We look for the pressure that brings the mean nearest-neighbour distance of AlIr (CsCl type) to 2.581 Å, allowing a tolerance of 0.002 Å. The calculations use r2SCAN in GPAW 26.7.0. Calculations are available only at 0, 1.5, 3 and 6 GPa, so the answer has to be one of these settings.

The search opens with a run at 0 GPa, which gives 2.597 Å. 1.5 GPa is the next choice: the value is too high, and pressure usually brings the atoms closer together. It yields 2.592 Å. A linear estimate based on the last two results gives about 4.8 GPa. The closest setting available is 6 GPa, and there the result is 2.577 Å. The target lies between the results at 1.5 GPa and 6 GPa, so the next run is at 3 GPa, between the two. It gives 2.587 Å. No available setting meets the tolerance. The neighbouring settings 3 GPa and 6 GPa bracket 2.581 Å, yet both miss it. 6 GPa comes closest, with 2.577 Å, and linear interpolation puts the target at roughly 4.8 GPa.